Among 17 crystals of space group Imm2, the aim is one with a band gap of 4.70 eV, give or take 0.20 eV. The band gap is calculated with LAK in VASP for one candidate after another. Before these calculations, the crystal structures had been relaxed with PBEsol. Already on hand for all candidates is the mean atomic mass, given below.

```
candidate	mean atomic mass (u)
SiGe5	65.2
Zn3TeSeS	72.5
AlIn2Sb3	103.7
ZrHfTiSiO8	39.5
CoPtRuSi6	58.2
Zn3Be2O5	29.4
TiSiO4	23.3
HfTi2CN2	52.4
AlIn2N3	49.8
TaNbAs2	105.9
Al3SbP2	44.1
AlIn2P3	58.3
Cd3Te2Se	111.9
Al3SbAs2	58.8
Mg3Be2O5	17.1
AlIn2As3	80.2
NaNO2	17.2
```

A useful pattern holds for crystals of space group Imm2 in earlier results: a higher mean atomic mass mostly comes with a smaller band gap. Starting with SiGe5, the calculation gives 0.98 eV. Below the target, then. Next in line is Mg3Be2O5, chosen for its lower mean atomic mass of 17.1 u, and it gives 5.11 eV. The last two points suggest, along a straight line, a mean atomic mass near 21.9 u. Among those left, TiSiO4 is closest at 23.3 u, and its result is 4.59 eV. That matches the target of 4.70 eV, so this crystal is the one sought.